Tuning the uniaxial stress of TiNbSi2 (Pmmm) by strain along [010] under uniaxial stress

The question is which strain along [010] under uniaxial stress brings the uniaxial stress of TiNbSi2 (Pmmm) to 1.750 GPa, with a tolerance of 0.400 GPa. It is answered with LDA calculations in VASP. Only the following settings can be computed: -3, -1.5, +1.5 and +3 %.

A first run at -1.5 % yields -2.457 GPa. The next run uses +3 % and gives 3.180 GPa. It was chosen because the value so far is too low and more stretching needs more tensile stress. Fitting a straight line to the last two results puts the target near +1.9 %. The run is made at +1.5 %, the nearest available setting, giving 1.825 GPa. With this result the target of 1.750 GPa is met within the tolerance, after three runs in total.